Using LDA in VASP, we looked for the biaxial strain in the (10-10) plane at which the electronic permittivity of Al5GaN6 (P31m) comes to 4.63, allowing a deviation of 0.01. Calculations are available only at -1, 0, +1 and +2 %, so the answer is limited to these settings.

We started at +2 %, which gives 4.72. With the first run at an extreme setting giving too high a value, there was only one way to go, and 0 % was run next, giving 4.65.

A straight line through the last two runs reaches the target at about -0.6 %. The nearest available setting is -1 %, which gives 4.62. This is within the tolerance, which ends the search after three runs.